Finding the pressure at which SrTiAl2O6 (R32) reaches a target lattice parameter a

The aim of this numerical experiment is to find the pressure at which the lattice parameter a of SrTiAl2O6 (R32) reaches 5.1375 Å, within 0.0030 Å, using r2SCAN calculations in VASP 6.6.1. Only the settings 0, 2.5, 5 and 7.5 GPa are admissible in the runs, which means that the search proceeds over these values alone.

Starting at 2.5 GPa, we obtain 5.1731 Å. As the current result is too high and pressure usually shortens the lattice parameters, the search continues on the side this indicates, with 5 GPa. That run gives 5.1547 Å. The linear estimate from the last two runs places the target at roughly 7.3 GPa, so the next run is made at 7.5 GPa, the nearest setting available. It gives 5.1375 Å. The result therefore agrees with the target of 5.1375 Å within the tolerance, and no further runs are needed.